**Finding the share of Ti replaced by Sn that gives TiO2 (I4_1/amd) a chosen mean nearest-neighbour distance**

At which share of Ti replaced by Sn does the mean nearest-neighbour distance of TiO2 (I4_1/amd) reach 1.9745 Å, within 0.0060 Å? Calculations with PBE0 in the unnamed code answer the question. Calculations are available only at 0, 25, 50, 75 and 100 %.

The first run, at 100 %, gives 2.0505 Å. At the first setting, which lies at the edge of the range, the value was too high. The search continues on the only side left, with 75 %, and the result is 1.9932 Å. The direction was right, but the step was too short. A run at 25 %, further along, gives 1.9330 Å. A straight line through the last two runs reaches the target at about 59 %. The nearest available setting is 50 %, which gives 1.9777 Å. This meets the target of 1.9745 Å within the tolerance, which ends the search.